### Notes on biaxial strain in the (001) plane and the target mean nearest-neighbour distance of SrPtGe3 (I4mm)

Target: a mean nearest-neighbour distance of 2.65 Å for SrPtGe3 (I4mm), within 0.01 Å. To get there, the biaxial strain in the (001) plane is changed and each run is calculated in GPAW with PBEsol. We can set up runs at -4.5, -3, -1.5 and 0 % and at no other setting.

First run at -4.5 %: 2.61 Å. Stretching a crystal usually moves its atoms apart. With the value too low, that points to -1.5 % as the next setting. Result: 2.63 Å. Not yet at the target, though the trend is right. At 0 % the result is 2.65 Å. Target reached, and the search ends after three runs.